Among 12 crystals of space group R3m, find one with a band gap of 1.234 eV to within 0.060 eV. Each candidate needs its own vdW-DF-cx calculation in VASP. The geometries come from an earlier relaxation with PBEsol. For each candidate we already have the mean atomic mass:

| candidate | mean atomic mass (u) |
|---|---|
| InCuTeS | 84.51 |
| GaAlN2 | 31.18 |
| GaAuTeSe | 118.32 |
| CdZnS2 | 60.48 |
| Si4SnC5 | 29.11 |
| GaAlAs2 | 61.64 |
| ZnSiN2 | 30.37 |
| Zr2HfTi2N5 | 52.67 |
| Si4GeC5 | 24.50 |
| GaAlP2 | 39.66 |
| Al3GaSbAs3 | 62.15 |
| Mg2Zn3O5 | 32.47 |

For crystals of space group R3m, earlier results link mean atomic mass and band gap. Where the mean atomic mass is higher, the band gap is mostly smaller. That steers the search.

Start with Si4GeC5. The calculated band gap is 1.504 eV.

The result is above the target. We move to Mg2Zn3O5, with a higher mean atomic mass of 32.47 u. Its result is 1.261 eV.

So this crystal is the one sought. We stop here.